### Volume per atom of Cs4I3Br (Im-3m) as a function of pressure

We want to know the pressure at which Cs4I3Br (Im-3m) has a volume per atom of 40.660 Å³, to within 0.600 Å³. The runs below were done with PW91 in GPAW 26.7.0. Calculations are available only at the following settings: 0, 1.5, 3 and 6 GPa.

Starting at 0 GPa, we obtain 48.552 Å³.

We know that pressure lowers the volume per atom. With the value too high, the next run uses 3 GPa and gives 40.549 Å³.

This meets the target within the tolerance. In total the search took two runs.